# A search over the biaxial strain in the (0001) plane for a target strain normal to the plane of Te (P3_221)

For Te (P3_221), I determine with PBE+D3(BJ) calculations in VASP 6.6.1 the biaxial strain in the (0001) plane at which the strain normal to the plane comes to 0.90 % within 0.20 %. Calculations were feasible at -2, -1, +1 and +2 % and at no other setting.

At +2 %, the first calculation yields -1.54 %. At this point my result was too low. It is known that a crystal that is stretched in a plane usually gets thinner across it, so the next setting I chose was -1 %, and it yielded 0.76 %. The run at -1 % gives 0.76 % and thus meets the target. In total, I needed two runs.